**Which of the crystals that contain calcium reaches the wanted maximum zone-centre phonon frequency without LO shift**

This workflow searches 13 crystals that contain calcium for one whose maximum zone-centre phonon frequency without LO shift equals 247 cm⁻¹ to within 5 cm⁻¹, calculating candidates one after another with PET-OMAD-S in UPET.

The table below lists the bulk modulus of each candidate, as known from earlier calculations.

| candidate | structure | bulk modulus (GPa) |
|---|---|---|
| Ca2CdCuS4 | P4/mmm | 70.2 |
| CaCu2Si2 | I4/mmm | 96.2 |
| Ca6BiPCl6 | P4/mmm | 37.7 |
| CaSi | Cmcm | 53.9 |
| CaMg14Ta | P-6m2 | 39.1 |
| CaAl2Si2 | P-3m1 | 59.0 |
| CaZnSbF | P4/nmm | 50.9 |
| CaAl2 | cubic Laves | 54.3 |
| Ca3BiN | Pm-3m | 58.7 |
| Ca2Si | Pnma | 37.2 |
| CaNi2Si2 | I4/mmm | 108.0 |
| Ca2Bi | I4/mmm | 32.2 |
| CaCl2 | Pbcn | 30.2 |

Earlier results for crystals that contain calcium indicate that a higher bulk modulus mostly goes with a higher maximum zone-centre phonon frequency without LO shift, and the workflow uses this to choose among the candidates.

Beginning with CaZnSbF, the workflow obtains a maximum zone-centre phonon frequency without LO shift of 268 cm⁻¹. Since the result lies above the target, a crystal with a lower bulk modulus is taken next: CaMg14Ta, at 39.1 GPa, which gives 278 cm⁻¹. The result for CaMg14Ta moved away from the target, against the rule of thumb, which shows that bulk modulus is not all that matters. The search continues. Since the result lies above the target, a crystal with a lower bulk modulus is taken next: CaCl2, at 30.2 GPa, which gives 249 cm⁻¹. This crystal is therefore the one the search was looking for, and the search ends after three runs.